Tuning the volume per atom of TaC (rock salt) through the share of Ta replaced by Zr

To find the share of Ta replaced by Zr at which TaC (rock salt) attains a volume per atom of 12.03 Å³, within 0.08 Å³, we performed a series of PBEsol calculations with GPAW. Since runs are possible only at 0, 33.3, 66.7 and 100 %, the answer is restricted to these values.

An initial calculation at 33.3 % yields 11.46 Å³.

The result lies below the target. Because one run alone does not indicate the direction of change, we carried out a second calculation at 0 %, which yields 10.98 Å³.

Drawing a straight line through the last two points suggests that the target is reached at roughly 73 %. At the nearest available setting, 66.7 %, the calculation yields 12.02 Å³.

This value lies within the tolerance, so the search was complete after three runs.